Matching a desired defect formation energy across point defects in crystals that contain oxygen

Which of 10 point defects in crystals that contain oxygen has a defect formation energy of 8.8 eV, within 0.3 eV? The defect formation energy is determined for one candidate at a time with the unnamed plane-wave code using LDA. As a starting point, the outward shift of the neighbours of every candidate is available from earlier calculations, and these values are given in the following table.

```
candidate  crystal structure                                                                               defect  mean outward shift of neighbours (Å)
ZnBe5O6                   Cm                                           Be vacancy (site 5 of 5), cell of 35 atoms                                  0.24
Sr2HfSnO6               C2/m                                                         Sr vacancy, cell of 29 atoms                                  0.27
AlGa2InO6                 R3                                                         In vacancy, cell of 39 atoms                                  0.10
LiTiPO5                 Pnma                                            O vacancy (site 1 of 4), cell of 31 atoms                                 −0.22
La3LuO6                   Cm                                           La vacancy (site 3 of 3), cell of 29 atoms                                  0.15
ZrHfO4                 P-4m2  O vacancy (10-fold site), +2.4% biaxial strain in the (001) plane, cell of 47 atoms                                 −0.05
YAl3O6                    R3                                           Al vacancy (site 1 of 3), cell of 39 atoms                                  0.16
SiGe2SnO8               C2/m                                  O vacancy (next to 2 Ge and 1 Sn), cell of 35 atoms                                 −0.13
MgSiO3                   R-3                                                  Si-on-Mg antisite, cell of 40 atoms                                  0.09
Ti2NbVO8                  Cm                                    Nb-on-Ti antisite (site 2 of 2), cell of 36 atoms                                  0.01
```

The choice of candidates was guided by earlier results for point defects in crystals that contain oxygen, in which a larger outward shift of the neighbours is mostly accompanied by a higher defect formation energy. The first candidate is the O vacancy in ZrHfO4, whose defect formation energy comes out as 6.4 eV. Since the target is undershot, the next candidate is the Si-on-Mg antisite in MgSiO3, whose outward shift of the neighbours is larger at 0.09 Å, and it returns 6.0 eV. Against expectation, the Si-on-Mg antisite in MgSiO3 takes the search further from the target, showing that the outward shift of the neighbours does not account for everything. Because the last value is too low, the Be vacancy in ZnBe5O6 is chosen next for its larger outward shift of the neighbours of 0.24 Å, yielding 8.7 eV. The crystal thus satisfies the requirement, and the search concluded after three runs.